# Finding the biaxial strain in the (0001) plane that gives Al2AsP (P3m1) a set mean nearest-neighbour distance

We want the biaxial strain in the (0001) plane at which the mean nearest-neighbour distance of Al2AsP (P3m1) reaches 2.443 Å, within 0.002 Å. PBE calculations in Quantum ESPRESSO answer this. The runs exist for 0, +1.2, +2.4 and +3.6 %, and for no other settings.

At 0 % the calculation gives 2.412 Å. Our current result is too low. Because stretching a crystal usually moves its atoms apart, we choose +1.2 % next. That run gives 2.423 Å. We draw a straight line through the last two results. It hits the target near +3.4 %. We run at +3.6 %, the closest setting, and get 2.442 Å. This meets the target of 2.443 Å. The search ends.